## Finding the strain along [0001] under uniaxial stress that gives Hg4Te2SeS (P3m1) a wanted mean nearest-neighbour distance

The task: find the strain along [0001] under uniaxial stress at which Hg4Te2SeS (P3m1) has a mean nearest-neighbour distance of 2.684 Å, to within 0.001 Å. Each run is a PET-OMAD-S calculation in UPET 0.3.1. Keep in mind that runs can be done at 0, +0.8, +1.6 and +2.4 % and nowhere in between.

We start at 0 % and get 2.675 Å.
Because stretching a crystal usually moves its atoms apart, a value that is too low points to +0.8 %. That run gives 2.678 Å.
Draw a straight line through the last two results: it hits the target near +2.40 %. The nearest setting we can use is +2.4 %, and it gives 2.684 Å.
The result is within the tolerance, so no more runs are needed. The search took three runs.